The band gap of BePb4Se4S (I4mm) depends on the pressure. We seek the setting that gives 0.422 eV, within 0.010 eV, using calculations with rev-vdW-DF2 in VASP 6.6.1. The search is restricted to the settings at which runs can be performed, namely 0, 1.5, 3 and 4.5 GPa.

Starting at 4.5 GPa, we obtain 0.180 eV.

The first run was placed at one end of the range of settings, and its result came out too low. Only settings on one side are left to try, so the search moves to 1.5 GPa, which gives 0.393 eV.

The last step went in the right direction but not far enough, so we go further, to 0 GPa. This gives 0.452 eV.

We conclude that the target of 0.422 eV cannot be met with the available settings. It falls between the results for 0 GPa and 1.5 GPa, neighbours in the list, and both miss the tolerance. The closest result, 0.393 eV, belongs to 1.5 GPa. A linear fit between the two points reaches the target at about 0.8 GPa.

For reference, the table below lists every run described above, in the order in which it was made.

```
pressure (GPa)  band gap (eV)
4.5                     0.180
1.5                     0.393
0                       0.452
```